This section describes a search among 12 crystals of space group Cmc2_1 for a minimum direct gap of 3.37 eV, with a tolerance of 0.20 eV. Calculations are performed with HSE06@PBE in GPAW 26.7.0, one candidate at a time. The geometries are those obtained from an earlier relaxation with PBEsol. Known values of the mean atomic mass for the candidates are collected in the table below.

```
candidate  mean atomic mass (u)
Mg3Se2S                   43.82
Ga2InAs3                  79.84
Si2N2O                    20.04
Si2As2O                   44.40
Si2P2O                    26.82
BaSr2Sb2                 111.22
Si3N2O3                   20.03
B3P2N                     18.06
Ba2CaAs2                  92.92
MgGeO2                    32.23
Li2SnO3                   30.10
Cs2Te3                   129.72
```

Candidates are selected using a trend found in earlier results for crystals of space group Cmc2_1: those with a higher mean atomic mass mostly have a smaller minimum direct gap. The first candidate is Ga2InAs3, for which a minimum direct gap of 0.88 eV is obtained. This result is below the target, so a crystal with a lower mean atomic mass is taken next: Si2N2O, whose mean atomic mass is 20.04 u. It gives 6.51 eV. A linear estimate from the last two results places the target near a mean atomic mass of 53.39 u. The closest remaining candidate is Si2As2O, at 44.40 u, which yields 1.86 eV. From the last two results, a linear estimate points to a mean atomic mass of roughly 36.49 u. Among those left, MgGeO2 is closest with 32.23 u. It returns 3.42 eV. This crystal is therefore accepted as the one looked for, and the search is concluded.